### Searching among crystals of space group I4_1/amd for a given phonon-limited resistivity at 300 K

Which of 12 crystals of space group I4_1/amd has a phonon-limited resistivity at 300 K of 37 μΩ cm, within 2 μΩ cm? The phonon-limited resistivity at 300 K is calculated with PBEsol in the unnamed plane-wave code, one candidate at a time.

For each candidate, the Drude plasma energy is known from earlier calculations:

```
candidate  Drude plasma energy (eV)
Sc2O                            3.0
AgPt                            4.3
NbAl                            4.2
Ti2N                            3.0
LaGe2                           4.4
SrSi2                           3.6
Sn                              9.1
TaB2                            8.8
LiAg                            6.8
TiAl                            2.8
PtRh                            8.1
Sc2N                            2.8
```

In earlier results for crystals of space group I4_1/amd, Drude plasma energy and phonon-limited resistivity at 300 K mostly move in opposite directions, a higher Drude plasma energy coming with lower values of phonon-limited resistivity at 300 K. The next candidate is chosen accordingly. The first result, for Sc2O, is 55 μΩ cm. This is more than the target, which points toward a higher Drude plasma energy. LaGe2, with 4.4 eV, gives 36 μΩ cm. This crystal is the one looked for, found after two runs.